We want to find the pressure at which the lattice parameter a of InN (wurtzite) comes to 3.5273 Å, to within 0.0020 Å, and use r2SCAN calculations in VASP 6.6.1 for this purpose. The calculations can only be run at the following settings: 0, 1.5, 3 and 6 GPa.

At 0 GPa, the starting point, the result is 3.5511 Å. As pressure usually shortens the lattice parameters, and the present value is too high, the search moves towards 1.5 GPa. With this setting we obtain 3.5390 Å. From a straight line through the two latest points, the target should lie near 3.0 GPa. The closest setting available, 3 GPa, yields 3.5276 Å. This result is close enough to the target of 3.5273 Å, and the search stops after three runs.